**Finding the right share of Ga replaced by In for a target density of AlGa3P4 (Pmm2)**

We want to find the share of Ga replaced by In at which AlGa3P4 (Pmm2) has a density of 3.809 g/cm³, to within 0.030 g/cm³. The calculations use PBE in VASP 6.6.1. Keep in mind that the runs are limited to 0, 33.3, 50, 83.3 and 100 %.

A first run at 83.3 % comes out at 4.059 g/cm³. This lies above the target. To see which way the value moves, we run at 33.3 % as well and get 3.804 g/cm³. This lands close enough to 3.809 g/cm³, and we stop. Interpolated between the runs, the setting for exactly 3.809 g/cm³ comes out near 34.3 %.